At which strain along [001] under uniaxial stress does the uniaxial stress of TiGa5Co (P4/mmm) come to 1.038 GPa, within 0.200 GPa? The following runs with PET-OMAD-S in UPET 0.3.1 settle this. The available settings are -2, -1, +1 and +2 %. Calculations at any other setting cannot be requested.

A first run at -2 % yields -2.113 GPa. So far the result is too low, and more stretching needs more tensile stress. The search therefore moves to +1 %, on the side that corrects this, and obtains 0.998 GPa. Since this is close enough to 1.038 GPa, within the tolerance, no further runs are needed. The search took two runs in total.